Calculations with PBEsol in VASP are made, one candidate after another, to find which of 10 crystals of space group I4_1/amd reaches a Fermi velocity of 2.0 ×10⁵ m/s within 0.4 ×10⁵ m/s. The volume per atom of each candidate, known from earlier calculations, is listed in the table below.

\begin{tabular}{lr}
\hline
candidate & volume per atom (Å³) \\
\hline
NiCu & 10.79 \\
Ge & 18.37 \\
AlSb & 22.36 \\
In & 26.55 \\
FePt & 13.45 \\
NbAl & 16.49 \\
AlAg & 16.24 \\
NbIn & 19.09 \\
NiAg & 13.45 \\
Rb & 90.34 \\
\hline
\end{tabular}

The selection is guided by a trend found earlier for crystals of space group I4_1/amd: those with a larger volume per atom tend to have a higher Fermi velocity. Starting with Rb, one obtains a Fermi velocity of 6.5 ×10⁵ m/s. The value lies above the target. The search therefore turns to In, whose volume per atom of 26.55 Å³ is smaller, and obtains 13.1 ×10⁵ m/s. The result for In moved away from the target, contrary to the rule of thumb. The volume per atom is therefore not the only factor, and the search continues. A smaller volume per atom is called for, as the last value was too high. For NiCu, with a volume per atom of 10.79 Å³, the calculation gives 2.1 ×10⁵ m/s. The search thus ends with this crystal, whose value matches the target of 2.0 ×10⁵ m/s within the tolerance.